Finding the share of Cr replaced by Al at which ZnCr2S4 (spinel) reaches a chosen band gap

To see at which share of Cr replaced by Al ZnCr2S4 (spinel) attains a band gap of 1.9 eV, within 0.2 eV, we run a sequence of calculations with PBE in SIESTA. It is worth stating the constraint explicitly: the only settings available for runs are 0, 25, 50, 75 and 100 %.

A first run at 25 % yields 0.5 eV. The result lies below the target, and one run alone does not tell us the direction. At 50 % we get 1.0 eV. From a linear estimate based on the last two runs, the target should lie near 95 %. The run at 100 %, as close as the settings allow, gives 2.5 eV. The straight line through the two most recent results crosses the target close to 80 %. So we run at 75 %, the nearest setting, and get 1.4 eV. Here the search ends without a match. The settings 75 % and 100 % are neighbours, and the target of 1.9 eV falls between their results, but neither result lies within the tolerance. The closer of the two is 75 %, at 1.4 eV. A straight line between the two results would reach the target at about 86 %.